Using SevenNet-l3i5 in SevenNet 0.13.0, I searched for the strain along [0001] under uniaxial stress at which MgHgS2 (P3m1) has a density of 4.83 g/cm³, to within 0.01 g/cm³. The available runs cover -2, -1, 0, +1 and +2 % and nothing in between.

Starting at +1 %, I obtain 4.76 g/cm³. At this point the value was too low, and it is known that stretching a crystal usually lowers its density. Following that, I tried 0 %, which gave 4.78 g/cm³. Drawing a straight line through the last two results puts the target at about -2.5 %. At -2 %, the nearest setting I can use, the result is 4.82 g/cm³. This result meets the target within the tolerance, and three runs were enough.